Setting the mean nearest-neighbour distance of BaZrAl2O6 (R32) by adjusting the pressure

Problem: find the pressure for which the mean nearest-neighbour distance of BaZrAl2O6 (R32) is 1.9762 Å, within 0.0020 Å. Method: calculations with r2SCAN, carried out in VASP 6.6.1. We are restricted to runs at 0, 3, 6 and 12 GPa.

The search begins with a run at 0 GPa, which gives 1.9950 Å. It is known that pressure usually brings the atoms closer together. Since the value so far is too high, this points the search toward 3 GPa, and that setting gives 1.9855 Å. From a straight line through the two latest points, the target should be near 5.9 GPa. At 6 GPa, the nearest possible setting, we get 1.9766 Å. This is within the tolerance of the target, so the search ends here.